Calculations with LDA in GPAW were run on one candidate at a time to find which of 16 crystals that contain sulfur had a minimum direct gap of 1.22 eV, within 0.09 eV. The crystal structures had been relaxed with PBEsol before these calculations.

The candidates and their known mean atomic mass were as follows.

| candidate | structure | mean atomic mass (u) |
|---|---|---|
| MgCd2S3 | P3m1 | 58 |
| Cs2RbKS6 | Cm | 58 |
| BaPbC2S2N2Cl2 | Pm | 53 |
| Sr3Nb4Pb3S16 | C2/m | 68 |
| Tl3AsS3 | R3m | 112 |
| Ta3VS10 | Pm | 65 |
| Mg4Te2SeS | Cm | 58 |
| P2S5 | Fdd2 | 32 |
| ZnCd5SeS5 | P3m1 | 72 |
| TiSn3S8 | R-3m | 55 |
| Mg7CdTe2S6 | P3m1 | 46 |
| Zn3CdSeS3 | P3m1 | 60 |
| Pb4Te2SeS | C2/m | 149 |
| Au8SO3 | P-42m | 138 |
| Ga2CdS4 | I-4 | 54 |
| Mg4Se3S | P3m1 | 46 |

For crystals that contain sulfur, earlier results indicated that minimum direct gap mostly fell as mean atomic mass rose, with a higher mean atomic mass giving a smaller minimum direct gap. Candidates were chosen accordingly.

The search began with Cs2RbKS6, whose minimum direct gap came out as 1.35 eV. The value was too high. The search moved to a higher mean atomic mass with Ta3VS10 (65 u), which gave 0.77 eV. Being too low, the value called for a crystal with a lower mean atomic mass. Zn3CdSeS3, at 60 u, was chosen and gave 1.22 eV. This crystal was within the tolerance of the target, and the search ended after three runs.